**The search for a specified formation energy among crystals that contain caesium**

Using PBEsol+D3(BJ) in GPAW, we calculate the formation energy of one candidate after another from 11 crystals that contain caesium until one comes within 0.0700 eV/atom of -0.4169 eV/atom. The table below lists the volume per atom of each candidate, taken from earlier calculations.

| candidate | volume per atom (Å³) |
|---|---|
| Cs2NaAlH6 (Fm-3m) | 14.41 |
| CsBa2PBr2 (P-6m2) | 36.84 |
| CsBa2PI2 (P-6m2) | 40.43 |
| CsCl (rock salt) | 38.89 |
| CsICl2 (R-3m) | 31.65 |
| CsBa2PCl2 (P-6m2) | 34.36 |
| Cs2BrCl (R-3m) | 41.43 |
| CsKNaAlH6 (F-43m) | 13.38 |
| CsRbNa2Be2F8 (P3) | 16.55 |
| CsN2 (I4/mmm) | 23.81 |
| CsSnAs (P6_3mc) | 33.10 |

For crystals that contain caesium, previous results indicate that the formation energy is mostly lower where the volume per atom is larger. The search makes use of this when choosing the next crystal.

We start with CsICl2. Its formation energy is -1.4539 eV/atom.

The result is below the target. We therefore move to a smaller volume per atom and take CsRbNa2Be2F8 (16.55 Å³), which gives -3.0139 eV/atom.

The result for CsRbNa2Be2F8 moved away from the target, against the rule of thumb, so volume per atom is not all that counts. The search goes on. As the result lies below the target, the next choice is CsKNaAlH6, with a smaller volume per atom of 13.38 Å³. It gives -0.3303 eV/atom.

From the last two results, a straight line suggests a volume per atom of about 13.48 Å³. The remaining candidate closest to this is Cs2NaAlH6 (14.41 Å³), giving -0.3480 eV/atom.

This crystal is therefore the one we were looking for, and no further candidates need checking.